Goal: an in-plane stress of 6.06 GPa (within 0.60 GPa) for AlRu (CsCl type), to be reached by adjusting the biaxial strain in the (110) plane. All runs used HSE06 in the unnamed code. The runs were limited to -1.5, -0.75, +0.75 and +1.5 %. No other settings were possible.

A first calculation at −0.75 % gave −3.34 GPa.

Result too low. Because more stretching needs more tensile stress, the search moved to +1.5 %, which returned 6.01 GPa.

The result lay within the tolerance, so the search stopped there.